This memo tracks a search on TiAl (P4/mmm). The share of Al replaced by Cu is varied until the density is 5.0 g/cm³ within 0.1 g/cm³. All runs use PBEsol in Quantum ESPRESSO. We can run at 0, 25, 50, 75 and 100 % and at no other setting.

Start at 75 %. Result: 6.0 g/cm³. The value is above target. To find the direction, we run at 50 %. Result: 5.3 g/cm³. Still short of the target. We continue in the same direction to 25 % and get 4.6 g/cm³. No setting meets the tolerance. The target 5.0 g/cm³ lies between the results for 25 % and 50 %, two neighbouring settings. Neither is close enough. The nearest is 50 %, with 5.3 g/cm³. A straight line between the two results reaches the target at about 39 %.

Table of all runs, in the order performed:

```
share replaced (%)	density (g/cm³)
75	6.0
50	5.3
25	4.6
```